Which of the crystals of space group P4mm has the wanted net spin moment per atom

PBEsol calculations in SIESTA 5.4.2 are run one candidate at a time to find which of 9 crystals of space group P4mm has a net spin moment per atom of 0.80 μB, within 0.07 μB.

Values of the volume per atom from earlier calculations are collected below for all candidates.

```
candidate   volume per atom (Å³)
MnFeNiPt                    12.6
CaMn2AlBi4                  24.9
MnAlCdCu                    14.3
MnFeNiPd                    12.5
Fe2Co3Pd3                   12.3
Mn2Pb2AsP                   20.2
MnCoPtRu                    12.8
Fe2Co3Pt3                   12.6
Li2Mn2AsP                   15.0
```

In earlier results for crystals of space group P4mm, crystals with a larger volume per atom mostly show a smaller net spin moment per atom, and the candidates are chosen accordingly.

MnFeNiPd is the first candidate. Its net spin moment per atom is 1.89 μB. Since the result is too high, Mn2Pb2AsP is chosen for its larger volume per atom (20.2 Å³). It gives 0.00 μB. Too low. Next comes MnAlCdCu, whose volume per atom is smaller at 14.3 Å³, and it gives 0.68 μB. From a linear estimate through the last two results, the target lies near a volume per atom of 13.3 Å³. The closest remaining candidate is MnCoPtRu, at 12.8 Å³, giving 1.07 μB. The search ends without a match. Based on the results so far and the rule guiding the search, the wanted crystal should have a volume per atom between 12.8 Å³ and 14.3 Å³, but none of the untried candidates falls in that range. The closest result was that of MnAlCdCu, at 0.68 μB.